## A crystal of required defect formation energy, sought among gallium vacancies

This entry seeks a crystal with a defect formation energy of 2.945 eV, within 0.200 eV, among 10 gallium vacancies. Each candidate is calculated in turn with PBEsol, using VASP 6.6.1.

The following table gives, for each candidate, the outward shift of the neighbours as found in earlier calculations.

```
candidate   crystal structure                                               defect  mean outward shift of neighbours (Å)
AlGaCu2O4               P-3m1                         Ga vacancy, cell of 31 atoms                                 0.110
Ga3SbAsP                 Imm2  Ga vacancy (next to 2 As and 2 P), cell of 29 atoms                                -0.212
GaAlN2                     Cm           Ga vacancy (site 2 of 3), cell of 23 atoms                                 0.187
Sc2AlGaN4                 I-4                         Ga vacancy, cell of 31 atoms                                 0.432
AlGaO3                    R3c                         Ga vacancy, cell of 39 atoms                                 0.151
LuGa3              Cu3Au type                         Ga vacancy, cell of 31 atoms                                -0.039
Ga3Sb2As                I-4m2          Ga vacancy (next to 4 Sb), cell of 29 atoms                                -0.420
AlGa3P2N2                P3m1           Ga vacancy (site 1 of 3), cell of 31 atoms                                 0.122
Ga2B3N5                    Cm           Ga vacancy (site 2 of 2), cell of 29 atoms                                 0.010
AlGa3As2P2               P3m1           Ga vacancy (site 3 of 3), cell of 31 atoms                                -0.163
```

Within gallium vacancies, earlier work shows that a higher defect formation energy is mostly found together with a larger outward shift of the neighbours, and candidates are chosen accordingly.

The first candidate is the Ga vacancy in Sc2AlGaN4, with a defect formation energy of 7.727 eV.

The value lies above the target, so the Ga vacancy in AlGaCu2O4, whose outward shift of the neighbours of 0.110 Å is smaller, is calculated next, giving 6.769 eV.

The result exceeds the target. The next candidate is therefore the Ga vacancy in Ga3SbAsP, whose outward shift of the neighbours is smaller at -0.212 Å, and it yields 3.074 eV.

As the value meets the target of 2.945 eV within the tolerance, the search ends with this crystal.